Our target is a Young's modulus of 117.2 GPa, with a tolerance of 10.0 GPa. The candidates are 13 crystals that contain zirconium. We compute their Young's moduli one by one with PET-MAD-S 1.6 in UPET 0.3.1. Before starting, we collect the formation energy of each candidate. These results come from earlier calculations and appear in the table below.

<table>
<tr><th>candidate</th><th>formation energy (eV/atom)</th></tr>
<tr><td>Zr4Al2SbP (Pm)</td><td>−0.810</td></tr>
<tr><td>ZrSi4C5 (Imm2)</td><td>−0.199</td></tr>
<tr><td>ZrHfN2 (P4mm)</td><td>−1.949</td></tr>
<tr><td>ZrTi2SnS8 (C2/m)</td><td>−1.320</td></tr>
<tr><td>ZrHf2Nb2N5 (I4mm)</td><td>−1.635</td></tr>
<tr><td>ZrSiC2 (P-4m2)</td><td>−0.047</td></tr>
<tr><td>LiZrPb2 (P4/nmm)</td><td>−0.240</td></tr>
<tr><td>ZrSi5Ge4C2 (Pm)</td><td>0.145</td></tr>
<tr><td>Zr3Hf3TiN7 (I4mm)</td><td>−1.927</td></tr>
<tr><td>ZrHf5N4 (Pm)</td><td>−1.578</td></tr>
<tr><td>ZrSi3Ge4 (Pm)</td><td>0.053</td></tr>
<tr><td>ZrHfTiN3 (P2/m)</td><td>−1.939</td></tr>
<tr><td>Zr4Nb3N7 (C2/m)</td><td>−1.614</td></tr>
</table>

Earlier results give us a guide for crystals that contain zirconium. In them, the formation energy and the Young's modulus mostly move in opposite directions. So a higher formation energy points to a lower Young's modulus. Step 1: calculate ZrSi4C5. The result is 296.7 GPa. This is too high. So we choose a crystal with a higher formation energy: ZrSi5Ge4C2, with 0.145 eV/atom. It gives 119.0 GPa. That is close enough to 117.2 GPa. This crystal is our answer.